Which of 10 crystals that contain nitrogen has a longitudinal speed of sound of 8.342 km/s, within 0.100 km/s? To answer this, we calculated the longitudinal speed of sound of the candidates one at a time, with MACE-MPA-0 in MACE 0.3.16. Earlier calculations have already given the volume per atom for every candidate, and these values are collected in the following table.

| candidate | volume per atom (Å³) |
|---|---|
| NbCr2WN2 (P4/nmm) | 10.98 |
| TiTa5N3 (Cm) | 13.34 |
| Zr3NbWMoN6 (Cm) | 11.56 |
| HfSiN2O (Cc) | 15.21 |
| YScIn2N4 (I-4m2) | 13.11 |
| Nb3V2N5 (Cm) | 10.19 |
| Fe3PdN (Pm-3m) | 11.29 |
| Zr3Nb2Cr3N8 (Pm) | 10.53 |
| Ti2NbCN2 (Imm2) | 10.06 |
| YScAl2N4 (Pm) | 13.12 |

Earlier results for crystals that contain nitrogen show that those with a larger volume per atom mostly have a lower longitudinal speed of sound, and this was used to guide the choice of candidates.

A first calculation, for TiTa5N3, yielded a longitudinal speed of sound of 5.625 km/s. The result was too low. We therefore chose a candidate with a smaller volume per atom, Nb3V2N5 with 10.19 Å³, and obtained 8.303 km/s. This is the crystal that was sought, so the search ended here after two runs.